Among 10 crystals of space group P2/m, a crystal is sought whose Fermi velocity lies within 0.200 ×10⁵ m/s of 4.194 ×10⁵ m/s. The Fermi velocity is obtained candidate by candidate from PBEsol calculations in Quantum ESPRESSO 7.5.

Earlier calculations give the following values of the volume per atom for the candidates.

```
candidate,volume per atom (Å³)
Al2CuPt,13.9
Al2CoCu,12.4
FeCoNiPd,11.8
NiIrRu2,12.9
FeNiPd2,13.0
MnCoNi2,10.7
TaW2Mo,16.0
Ni2AgAu,13.8
FeCo2Ni,10.6
AlCu2Ag,13.5
```

Among crystals of space group P2/m, earlier results indicate that a larger volume per atom mostly goes with a higher Fermi velocity. The selection of candidates is guided accordingly. The search started from MnCoNi2, for which the calculated Fermi velocity is 2.523 ×10⁵ m/s. As the value is too low, the search moved to a larger volume per atom, taking FeCoNiPd (11.8 Å³). The outcome was 3.240 ×10⁵ m/s. The last two results, taken on a straight line, point to a volume per atom of approximately 13.3 Å³. This is best matched among the remaining crystals by AlCu2Ag, with 13.5 Å³. The result was 9.190 ×10⁵ m/s. A straight line through the last two results places the target at a volume per atom of about 12.1 Å³. Of the remaining candidates, Al2CoCu comes nearest, at 12.4 Å³, and it gave 4.242 ×10⁵ m/s. This crystal meets the requirement, and the search is accordingly closed.